### Tuning S (P3_121) to a set volume per atom through the share of S replaced by Te

For S (P3_121), the share of S replaced by Te is changed until the volume per atom comes to 24.4 Å³, within 0.3 Å³. Method: PBE+D3(BJ). Program: VASP 6.6.1. Runs are available only at 0, 33.3, 66.7 and 100 %.

The search starts at 0 %. The result is 23.8 Å³.

Since the first value was too low and came from an end setting, the search can only move one way. It moves to 33.3 %, which gives 24.6 Å³. That is close enough to 24.4 Å³. Search done after two runs.